Target: a formation energy of -0.32 eV/atom, within 0.04 eV/atom, among 12 crystals of space group P6_3/mmc that contain silicon. Each candidate is calculated in turn with r2SCAN in VASP.

Known values of the mean nearest-neighbour distance, from earlier calculations, are as follows.

| candidate | mean nearest-neighbour distance (Å) |
|---|---|
| Ir2Si | 2.51 |
| InSiPb | 3.06 |
| SiO2 | 1.60 |
| NaSiPb | 3.00 |
| Ti2GaSi | 2.54 |
| ZnSiPb | 2.92 |
| Ac3Si | 3.40 |
| NiSi | 2.23 |
| Ru2Si | 2.48 |
| LiSiPb | 2.90 |
| Ni2Si | 2.31 |
| CdSiPb | 2.96 |

For crystals of space group P6_3/mmc that contain silicon, earlier results link a larger mean nearest-neighbour distance to a higher formation energy in most cases. The choice of candidates follows that trend.

Ac3Si was calculated first and gives -0.09 eV/atom. With the result too high, the search moves to InSiPb, whose mean nearest-neighbour distance is 3.06 Å, a smaller value. It yields 0.44 eV/atom. Against expectation, InSiPb lands further from the target. Mean nearest-neighbour distance alone does not decide the outcome, and the search goes on. With the result too high, the search moves to Ti2GaSi, whose mean nearest-neighbour distance is 2.54 Å, a smaller value. It yields -0.33 eV/atom. That matches the target of -0.32 eV/atom, and the search ends after three runs.